**Setting the density of TiReSe2S2 (Pm) through the biaxial strain in the (001) plane**

We want to know at which biaxial strain in the (001) plane the density of TiReSe2S2 (Pm) comes to 6.87 g/cm³, give or take 0.02 g/cm³. The calculations were done with PBE+D3(BJ) in GPAW 26.7.0. I should say that runs are possible at -2, -1, 0, +1 and +2 % and at nothing in between.

The first setting tried was 0 %, and it gave 6.69 g/cm³.

Up to now the value is too low. It is known that stretching a crystal usually lowers its density. Following that, the search moves on to -1 %, where the result is 6.78 g/cm³.

The linear estimate from the two latest runs is about -2.0 %. At -2 %, the nearest setting available, the result was 6.88 g/cm³.

This result is close enough to 6.87 g/cm³, so no further runs are needed. The search took three runs in total.